The question is at which thickness of a film with (10-10) faces the mean nearest-neighbour distance of CrPtSb2 (P-3m1) reaches 2.724 Å, within 0.002 Å. I answer it with MACE-MPA-0 calculations in MACE. My calculations are restricted to the settings 3.6, 7.1, 10.7 and 14.3 Å, so I cannot evaluate any value in between.

At 3.6 Å, the first calculation yields 2.706 Å.

10.7 Å is my second choice: the first run sat at one end of the available settings and returned a value that was too low, so the remaining options all lie on one side. The run with 10.7 Å gives 2.733 Å.

Between 3.6 Å and 10.7 Å the target is crossed, so I choose 7.1 Å next. The result is 2.724 Å.

This is within the tolerance, so I stop here.